### Solution: choosing the share of Te replaced by Bi that gives CdCu2GeTe4 (I-42m) its wanted distance to the site's neighbours

Sought is the share of Te replaced by Bi that brings the distance to the site's neighbours of CdCu2GeTe4 (I-42m) to 2.6876 Å, to within 0.0004 Å, as calculated with PET-OMAD-S in UPET 0.3.1. The setting must be one of 0, 3.12, 5 and 12.5 %, as no other runs are possible.

At 0 %, the first run gives 2.6393 Å.

Result of the first run: too low, at an extreme setting. That leaves the settings on one side only. Next: 5 %, which gives 2.6876 Å. The search therefore ends here, after two runs, with a result close enough to 2.6876 Å.